## Screening crystals that contain oxygen for a set value of band gap

This search runs through 9 crystals that contain oxygen to find a band gap of 1.73 eV, allowing 0.04 eV. Calculations with PBEsol+U in SIESTA 5.4.2 are done for one crystal at a time. All structures had been relaxed with HSE06 before these calculations. Listed below is the mean atomic mass, already available, for each candidate.

| candidate | structure | mean atomic mass (u) |
|---|---|---|
| YCuO2 | R-3m | 46 |
| Ba3Ti2SnO9 | P-3m1 | 51 |
| Y2AlCu3O6 | C2/m | 41 |
| Ba3HfTi2O9 | P-3m1 | 55 |
| AlCuO2 | R-3m | 31 |
| YAl2Cu3O6 | C2/m | 36 |
| AlCuO2 | P6_3/mmc | 31 |
| V2CuO6 | P-1 | 29 |
| MgVO2 | C2/m | 27 |

For crystals that contain oxygen, earlier results indicate that the band gap is mostly larger where the mean atomic mass is higher. This serves as a guide.

Starting with YCuO2, the result is 2.80 eV.

To bring the value down, a candidate with a lower mean atomic mass is taken: MgVO2, at 27 u. The result is 1.64 eV.

A linear estimate places the target at a mean atomic mass of about 28 u. Among those not yet calculated, V2CuO6 comes closest with 29 u. It yields 1.72 eV.

The result matches the target of 1.73 eV within the tolerance. This crystal is the one looked for.